For ZnTe (wurtzite), which biaxial strain in the (0001) plane gives a density of 5.292 g/cm³, within 0.010 g/cm³? Each run is a PET-OMat-S calculation in UPET. Runs can be made only at 0, +0.8, +1.6 and +2.4 %. Settings in between cannot be run.

Start at 0 %. Result: 5.419 g/cm³. Because stretching a crystal usually lowers its density and the current value is too high, the next setting to try is +0.8 %. This yields 5.352 g/cm³. A straight line through the last two runs reaches the target at about +1.52 %. The nearest available setting is +1.6 %. It gives 5.287 g/cm³. This lies within the tolerance. The search ends.